# Volume per atom of Ru4SiGe (P-6m2) as a function of pressure

Using VASP with PBEsol, we search for the pressure that brings the volume per atom of Ru4SiGe (P-6m2) to 13.29 Å³ within 0.02 Å³. The accessible settings are restricted to 0, 2, 4 and 6 GPa.

At 0 GPa, the result is 13.38 Å³.

With the value too high, the next step follows from physics: pressure lowers the volume per atom. Hence 2 GPa, giving 13.28 Å³.

The result lies within tolerance, so the search stops after two runs.